## Biaxial strain in the (0001) plane as a control parameter for the volume per atom of MnCoSn2O6 (R3)

The biaxial strain in the (0001) plane at which the volume per atom of MnCoSn2O6 (R3) reaches 11.213 Å³, within 0.020 Å³, was determined from PBEsol calculations performed with VASP. Only the settings -3.6, -2.4, -1.2 and 0 % could be sampled in the calculations.

At 0 %, a value of 11.473 Å³ was obtained.
The value obtained so far was too high. Since stretching a crystal usually gives it more volume, the search moved to −2.4 %, which gave 11.222 Å³.
This result agrees with the target within the tolerance, so that no further runs were required.